Goal: find a crystal among 12 crystals that contain gallium with a volume per atom of 18.0 Å³ ± 0.4 Å³. Each candidate gets its own PBE run in VASP. The mean atomic mass is already known for each candidate:

| candidate | structure | mean atomic mass (u) |
|---|---|---|
| AlGa3InN5 | P1 | 42.1 |
| AlGa5Bi6 | Cm | 135.8 |
| Ga2Se3 | Cc | 75.3 |
| GaSb | Pmmn | 95.7 |
| CaGa3Ni2 | Cmcm | 61.1 |
| AlGaS3 | R-3 | 38.6 |
| GaIn2As2P | Imm2 | 80.0 |
| AlGa3As3N | Cm | 59.4 |
| Ga5As2PN2 | Cm | 55.7 |
| GaPb | I-4m2 | 138.5 |
| Mg6GaSb | P-6m2 | 42.2 |
| GaInCu2Se4 | I-4 | 78.4 |

The choice leans on earlier results for crystals that contain gallium, where a higher mean atomic mass has mostly meant a larger volume per atom. Starting with AlGa3InN5, the calculated volume per atom is 12.3 Å³. That's too low, so next is a crystal with a higher mean atomic mass: GaInCu2Se4, at 78.4 u. It gives 24.1 Å³. A linear estimate from the two most recent results suggests a mean atomic mass of approximately 59.6 u. The nearest remaining candidate is AlGa3As3N, with 59.4 u, which yields 19.9 Å³. The last two results, joined by a straight line, point to a mean atomic mass of about 50.8 u. Among the candidates left, Ga5As2PN2 is nearest, with 55.7 u, and gives 17.7 Å³. So this crystal is the one, and no further candidates need checking.